Calculations with PBEsol in the unnamed plane-wave code are used to find the biaxial strain in the (001) plane that brings the density of Sr3Fe2CuO6 (P4/mmm) to 5.809 g/cm³, within 0.010 g/cm³. Calculations are available only at the following settings: -1.6, -0.8, 0, +0.8 and +1.6 %.

A first run is made at 0 %. It gives 5.761 g/cm³. The result is too low, and because stretching a crystal usually lowers its density, the next setting is −1.6 %. It yields 5.856 g/cm³. Drawing a straight line through the last two results puts the target near −0.81 %. At −0.8 %, the nearest setting, the value is 5.811 g/cm³. The value falls inside the tolerance around the target, 5.809 g/cm³, and the search ends.